Goal: find among 14 crystals of two elements one with a maximum zone-centre phonon frequency without LO shift of 745.4 cm⁻¹ within 20.0 cm⁻¹. Candidates are calculated one after another using PET-OMat-S in UPET 0.3.1.

Known mean nearest-neighbour distances from earlier calculations, listed by candidate:

| candidate | structure | mean nearest-neighbour distance (Å) |
|---|---|---|
| Sn3N4 | P31c | 2.0487 |
| TiCu | P4/nmm | 2.5968 |
| LiAu3 | Cu3Au type | 2.8691 |
| Nb4Te3 | R-3m | 2.8414 |
| Ni3Ge | Cu3Au type | 2.5232 |
| Mo4N3 | I4/mmm | 2.1290 |
| CrCo3 | R-3m | 2.4829 |
| Ti2W5 | C2/m | 2.7228 |
| NaBi2 | cubic Laves | 3.5164 |
| Ti3Ag5 | P4/mmm | 2.8368 |
| Ni3Ru7 | Amm2 | 2.5804 |
| CoAg | P4/nmm | 2.5654 |
| SnC | zinc blende | 2.2006 |
| FeW3 | Fm-3m | 2.6792 |

For crystals of two elements, earlier results link mean nearest-neighbour distance and maximum zone-centre phonon frequency without LO shift. A larger mean nearest-neighbour distance mostly means a lower maximum zone-centre phonon frequency without LO shift. The next candidate is chosen on that basis. The search starts with Nb4Te3, which gives 220.0 cm⁻¹. The result is below the target. Sn3N4 has a smaller mean nearest-neighbour distance (2.0487 Å) and is tried next. It gives 742.5 cm⁻¹. The target was 745.4 cm⁻¹. This crystal meets it. No further candidates are needed.